**Matching a wanted volume per atom in WMoSeS3 (P3m1) by changing the biaxial strain in the (0001) plane**

For WMoSeS3 (P3m1), I look for the biaxial strain in the (0001) plane at which the volume per atom comes to 16.8 Å³, within 0.1 Å³, using GFN1-xTB in tblite 0.8.0. Keep in mind that the setup allows -3, -1.5, 0, +1.5 and +3 % and nothing else.

The first run, at 0 %, gives 17.7 Å³. At this point the result is too high, and stretching a crystal usually gives it more volume. That points to -1.5 %, and the run there gives 17.3 Å³. Drawing a straight line through the last two results, I expect the target near -3.4 %. I run the nearest available setting, -3 %, and get 16.8 Å³. That is within the tolerance, and the search stops here.

For reference, this table collects every run from the text above, in the order in which I ran them.

```
strain (%)	volume per atom (Å³)
0	17.7
-1.5	17.3
-3	16.8
```